For Si2GeN4 (Pm), we search for the biaxial strain in the (001) plane that gives a mean nearest-neighbour distance of 1.7503 Å within 0.0010 Å. The calculations use PBEsol in VASP. The available settings are -2.4, -1.2, 0, +1.2 and +2.4 %, and no others.

We start at -1.2 % and obtain 1.7479 Å. The value so far is too low. Since stretching a crystal usually moves its atoms apart, the next run moves to +1.2 %, which gives 1.7605 Å. Since the results at -1.2 % and +1.2 % bracket the target, the next run is at 0 %, between the two. It gives 1.7544 Å. No available setting meets the target. The neighbours -1.2 % and 0 % bracket 1.7503 Å, yet both miss it by more than the tolerance. -1.2 % comes closest, at 1.7479 Å, and linear interpolation places the target near -0.8 %.